**SiO2 (P3_221): biaxial strain in the (0001) plane required for a target electronic permittivity**

Runs with PBEsol in VASP are used to locate the biaxial strain in the (0001) plane at which the electronic permittivity of SiO2 (P3_221) equals 2.48, within 0.01. Only the following settings are open for runs: -4.5, -3, -1.5 and 0 %.

Run 1, at -3 %, gives 2.56. With the value too high and only one run so far, the next run is at -1.5 %. It gives 2.52.

Straight-line estimate: 0.0 %. Next run at the nearest available setting, 0 %. Result 2.48. That meets the target 2.48 within tolerance. Search stopped after three runs.